Which of 15 crystals of three elements reaches a minimum direct gap of 7.3 eV, to within 0.2 eV? Candidates are calculated in turn with r2SCAN50 in VASP 6.6.1. Before these calculations, the geometries were relaxed with r2SCAN. Known values of mean atomic mass for the candidates are as follows.

```
candidate  structure  mean atomic mass (u)
MgZn2O3        P-3m1                    34
Ga4SbP3        P-43m                    62
Ga3In2P5         R3m                    59
ZnMoO4        I4_1/a                    38
ScAl5N6        P-4m2                    22
MgCd2O3        P-3m1                    50
Ga3In2N5         R3m                    51
MgCN2       P6_3/mmc                    16
CaCN2       P6_3/mmc                    20
Ga4AsP3        P-43m                    56
ScIn5N6        P-4m2                    59
Bi2TeO6         Cmce                    71
Ga4BiP3        P-43m                    73
CaMoO4        I4_1/a                    33
ScGa5N6        P-4m2                    40
```

Within crystals of three elements, those with a higher mean atomic mass have mostly shown a smaller minimum direct gap in earlier results, and the selection follows this rule. For Bi2TeO6, the first candidate, the result is 5.8 eV. Since the result falls short of the target, the next choice is Ga4AsP3, whose mean atomic mass of 56 u is lower. It yields 3.9 eV. Against the rule of thumb, the value for Ga4AsP3 is further from the target than before. The mean atomic mass is therefore not all that counts, and further candidates follow. With the result below the target, the search moves to a lower mean atomic mass and takes ScAl5N6 (22 u), which gives 6.9 eV. A straight line through the last two results puts the target at a mean atomic mass of about 17 u. Of the remaining candidates, MgCN2 comes nearest with 16 u and gives 8.4 eV. A linear estimate from the last two results places the target near a mean atomic mass of 20 u. The closest remaining candidate is CaCN2 (20 u), which yields 7.5 eV. This is the crystal sought, and the search ends.